### Setting the lattice parameter a of LaScNiO4 (I4mm) by varying the pressure

At which pressure does the lattice parameter a of LaScNiO4 (I4mm) come to 3.7851 Å, within 0.0030 Å? This question is answered here with MACE-MPA-0 calculations in MACE 0.3.16. Only the settings 0, 2, 4 and 6 GPa were available for the runs.

I started with a run at 0 GPa, which gives 3.8376 Å. It is known that pressure usually shortens the lattice parameters. As the current value was too high, this pointed towards 2 GPa, and that run returned 3.8183 Å. Drawing a straight line through the last two results, the target would be reached at about 5.4 GPa. The closest setting available is 6 GPa, and it gives 3.7835 Å. Since this result lies within the tolerance, the search was complete after three runs.